**Target volume per atom among crystals with the zinc-blende structure**

Calculations with CHGNet 0.3.0+D3(BJ) in the chgnet package are made one candidate at a time to find which of 15 crystals with the zinc-blende structure has a volume per atom of 27.93 Å³, within 0.70 Å³. The candidates and their known mean atomic mass are as follows.

| candidate | mean atomic mass (u) |
|---|---|
| GaP | 50.35 |
| GdO | 86.62 |
| AlSb | 74.37 |
| ZnTe | 96.49 |
| AlP | 28.98 |
| CdS | 72.23 |
| InSb | 118.29 |
| ZnSe | 72.18 |
| AlAs | 50.95 |
| GaSb | 95.74 |
| AlN | 20.49 |
| HgTe | 164.09 |
| GaAs | 72.32 |
| SiGe | 50.36 |
| BeSe | 43.99 |

As a guide, earlier data on crystals with the zinc-blende structure show that the volume per atom is mostly larger for those whose mean atomic mass is higher.

The search starts with GdO, which gives 18.52 Å³. This is below the target, so the next candidate has a higher mean atomic mass: InSb, with a mean atomic mass of 118.29 u. It gives 35.26 Å³. Drawing a straight line through the two latest results gives a mean atomic mass of roughly 104.42 u. Among the candidates left, ZnTe (96.49 u) is closest and gives 28.26 Å³. This lies inside the tolerance, which identifies this crystal as the one sought.